At which pressure does CsNaPdI2Br4 (I-4m2) reach a volume per atom of 27.7 Å³, within 0.3 Å³? This is answered with r2SCAN+D3(BJ)-ATM calculations in the unnamed code. Only the settings 0, 1.5, 3 and 6 GPa are available for calculation.

The first run, at 3 GPa, gives 30.1 Å³.

The search has so far given a value that is too high. We used the fact that pressure lowers the volume per atom to choose the next setting. That setting is 6 GPa. The result is 27.8 Å³. This result matches the target of 27.7 Å³ within the tolerance. The search ends here, after two runs.